We now use GPAW and GLLB-SC to find out at what pressure the minimum direct gap of Si (Cmcm) comes to 0.988 eV, allowing a tolerance of 0.010 eV. The crystal structures used here had already been relaxed with PBE, which is a different method. Runs are possible at 0, 2, 4, 6 and 8 GPa, and at no other settings in between or beyond these.

Starting at 4 GPa, we obtain 0.919 eV.

The value is too low, but with only one run we do not yet know which direction to take. A second run at 2 GPa gives 0.984 eV.

This lies within the tolerance, so the search is finished after two runs.